## Dependence of the density of InBi (P4/nmm) on share of Bi replaced by P

Calculations with PBEsol in GPAW 26.7.0 are used to identify the share of Bi replaced by P that brings the density of InBi (P4/nmm) to 7.2 g/cm³, within 0.2 g/cm³. Results can be obtained at 0, 25, 50, 75 and 100 %, and at no other settings.

The search begins at 100 %, where the result is 5.7 g/cm³.

The search began at the edge of the range of settings, where the computed value proved too low. All remaining candidates lie on a single side, and among them 75 % is examined next, with a result of 6.6 g/cm³.

A linear estimate based on the last two results places the target near 58 %. The run is therefore made at 50 %, the closest available setting, and yields 7.6 g/cm³.

The search ends without a setting that meets the tolerance. The target of 7.2 g/cm³ falls between the values obtained for 50 % and 75 %, two neighbouring settings, and the nearer result is that of 50 %, namely 7.6 g/cm³. Interpolating linearly between them gives an estimate of about 60 %.